I tried to identify which of 9 crystals of four elements has an effective hole mass matching 0.6 mₑ within 0.1 mₑ. For this I ran PBE calculations in VASP, one candidate at a time. The table below lists the minimum direct gap of each candidate, taken from earlier calculations.

| candidate | structure | minimum direct gap (eV) |
|---|---|---|
| SrZrAl2O6 | I-42m | 2.845 |
| Sc2SnPbO6 | R3 | 2.330 |
| Pb3TeSeS | Cm | 0.584 |
| Cs2Zn3SeN2 | P6/mmm | 0.331 |
| Li4CuAgSb2 | R3m | 0.414 |
| Sr3Ti2PbO9 | P4/mmm | 1.260 |
| BaSrZr2O6 | Cmmm | 3.396 |
| ScInCdO4 | Imma | 1.927 |
| Zn2Al2CdO6 | R3m | 0.735 |

My choice was guided by a trend in earlier results for crystals of four elements: those with a larger minimum direct gap mostly also have a larger effective hole mass. The search started with Li4CuAgSb2, whose effective hole mass turned out to be 0.1 mₑ. This was too low, so I chose a crystal with a larger minimum direct gap next: Sr3Ti2PbO9, whose minimum direct gap is 1.260 eV. It gave 0.6 mₑ. So this is the crystal I was searching for, and I stopped at this point.